# Finding a crystal with a chosen density among crystals that contain silicon

Task: among 13 crystals that contain silicon, find one with a density of 5.749 g/cm³, within 0.100 g/cm³. I compute one candidate at a time, using rVV10 in VASP 6.6.1. Known mean atomic mass for all candidates:

```
candidate,mean atomic mass (u)
SiSn3C2 (P3m1),68.0
MoSi2 (I4/mmm),50.7
TiSi3O8 (Cmmm),21.7
Ni2RuSi6 (P-3m1),43.0
PtSi (zinc blende),111.6
LaNi2Si2 (I4/mmm),62.5
CoSi2 (fluorite),38.4
MoSiGe (I4mm),65.6
Si2CO6 (C2),18.2
Si3SnPbC3 (P3m1),55.8
Ta2Si4C5 (R-3m),48.6
Cr2SiGeSe6 (R3),67.9
TiCoSi (Pnma),45.0
```

Earlier results for crystals that contain silicon show that those with a higher mean atomic mass mostly have a higher density. I use this to choose candidates.

1. I start with Cr2SiGeSe6. Its density comes out at 4.904 g/cm³.
2. Too low a result was obtained, and the next candidate, SiSn3C2, was picked for its higher mean atomic mass of 68.0 u. Its result is 5.720 g/cm³.

So this is the one, and I stop here.